For Al2Pt (antifluorite), we searched for the pressure yielding a lattice parameter a of 5.958 Å within 0.004 Å, with each run calculated at the PET-OMat-S level in UPET. Runs can be carried out only at 0, 1.5, 3 and 4.5 GPa, with no intermediate settings.

A first calculation at 4.5 GPa gives a value of 5.886 Å. With the current value too low, the choice of the next setting follows from the fact that pressure usually shortens the lattice parameters. Accordingly, 1.5 GPa is calculated next and yields 5.935 Å. According to a linear estimate from the last two runs, the target is reached at about 0.1 GPa. At 0 GPa, the closest available setting, we find 5.958 Å. The value is within the tolerance, which ends the search.

For completeness, every run discussed in this section is collected in the following table in chronological order.

```json
[
  {"pressure (GPa)": 4.5, "a (Å)": 5.886},
  {"pressure (GPa)": 1.5, "a (Å)": 5.935},
  {"pressure (GPa)": 0, "a (Å)": 5.958}
]
```